### Finding a crystal with a given minimum direct gap among crystals that contain indium

Among 13 crystals that contain indium, one with a minimum direct gap of 3.038 eV to within 0.200 eV was sought. Candidates were calculated one at a time with PBE0@PBE in GPAW 26.7.0. For every crystal, the structure entering these calculations had first been relaxed with r2SCAN. The mean atomic mass is already known for every candidate and is listed below.

| candidate | structure | mean atomic mass (u) |
|---|---|---|
| Al2In3Sb5 | Imm2 | 100.7 |
| In2O3 | Pbcn | 55.5 |
| AlGa2InAs4 | Pm | 72.6 |
| AlIn3P4 | P-43m | 61.9 |
| GaInP2 | R3m | 61.6 |
| Zn2Al3InO8 | R-3m | 32.5 |
| AlIn2N3 | Imm2 | 49.8 |
| AlGa3In2As6 | Cm | 76.3 |
| AlInO3 | Imma | 38.0 |
| KNa2InF6 | Fm-3m | 31.4 |
| Al3Ga3In2N8 | Pm | 39.5 |
| AlGa2In3P6 | Cm | 58.1 |
| AlGaIn2P4 | Cm | 56.3 |

In earlier results for crystals that contain indium, a higher mean atomic mass usually came with a smaller minimum direct gap. Candidates were selected with this in mind. To begin, AlGa2InAs4 is taken, giving a minimum direct gap of 1.614 eV. Below target. Next is AlGa2In3P6, chosen for its lower mean atomic mass (58.1 u), with the result 2.323 eV. Joining the last two results by a straight line gives an estimated mean atomic mass of about 43.5 u, and Al3Ga3In2N8, with 39.5 u, is the closest candidate left. Its result is 2.880 eV. Because this result lies within the tolerance, this crystal is the one sought, identified after three runs.